We search 15 crystals of space group R3m for a maximum zone-centre phonon frequency without LO shift of 1241.9 cm⁻¹, allowing 9.0 cm⁻¹. One candidate at a time is calculated with PBE+D3(BJ) in VASP.

Table: volume per atom for each candidate, taken from earlier calculations.

| candidate | volume per atom (Å³) |
|---|---|
| ScSbTe2Se | 27.74 |
| MoAsBr | 19.74 |
| Ga2SeS | 22.92 |
| Bi2TeSeS | 28.96 |
| Mg2BiBr | 32.40 |
| LiPO3 | 15.31 |
| ScBiTe2S | 27.46 |
| In2TeSe | 32.10 |
| SnPbSb2 | 40.06 |
| SnPbAs2 | 33.72 |
| MoAsF | 16.00 |
| SiPbAs2 | 28.34 |
| WTeSe | 22.07 |
| ZrSeS | 22.92 |
| SnPbP2 | 30.50 |

Earlier results for crystals of space group R3m show that those with a larger volume per atom mostly have a lower maximum zone-centre phonon frequency without LO shift. This guides the choice of the next candidate.

Starting with SiPbAs2, the maximum zone-centre phonon frequency without LO shift comes out as 438.1 cm⁻¹. Below the target: the next choice is LiPO3, with a smaller volume per atom of 15.31 Å³, giving 1246.4 cm⁻¹. Its value matches the target of 1241.9 cm⁻¹ within the tolerance, so this is the crystal we were looking for.